Using PBEsol in VASP, we search for the biaxial strain in the (110) plane at which the volume per atom of WMoO6 (P4mm) equals 13.60 Å³ within 0.05 Å³. Runs are possible only at -1.2, 0, +1.2 and +2.4 %.

Run 1 at 0 % gives 13.94 Å³. It is known that stretching a crystal usually gives it more volume. With the value too high, the next setting is −1.2 %, and it gives 13.63 Å³. This is close enough to the target, and the search ends after two runs.